Selecting one of the crystals of space group P3m1 that contain selenium by its minimum direct gap

The question is which of the 12 crystals of space group P3m1 that contain selenium reaches a minimum direct gap of 1.656 eV within 0.040 eV. Each candidate gets its own calculation with PBE0@PBE in GPAW 26.7.0. The structures were not relaxed with the method used here. They were relaxed with PBE first.

The candidates and their known mean atomic mass are as follows:

| candidate | mean atomic mass (u) |
|---|---|
| Mg3TeSeS | 51.9 |
| Mg3HgSeS3 | 56.1 |
| ZnCd2Se3 | 87.9 |
| ZnCdSe2 | 83.9 |
| CdPbTeSe | 131.5 |
| ZnCd2SeS2 | 72.2 |
| BeCdTeSe | 82.0 |
| MgCd3Te2Se2 | 96.8 |
| Cd2TeSe | 107.8 |
| Zn3TeSeS | 72.5 |
| Cd3SeS2 | 80.1 |
| MgCd2SeS2 | 65.4 |

For crystals of space group P3m1 that contain selenium, earlier results link mean atomic mass and minimum direct gap. A higher mean atomic mass usually comes with a smaller minimum direct gap. The next candidate is chosen on this basis.

The first calculation, for ZnCdSe2, gives 2.160 eV. This is above the target. A candidate with a higher mean atomic mass is needed, and MgCd3Te2Se2 (96.8 u) is chosen. It gives 1.823 eV. By a straight line through the last two results, the target lies near a mean atomic mass of 103.2 u. Cd2TeSe comes closest among the rest (107.8 u) and gives 1.577 eV. Nothing was found in three runs. By the search rule and the results so far, the mean atomic mass of the wanted crystal lies between 96.8 u and 107.8 u. No candidate left to try falls there. The closest was Cd2TeSe's, 1.577 eV.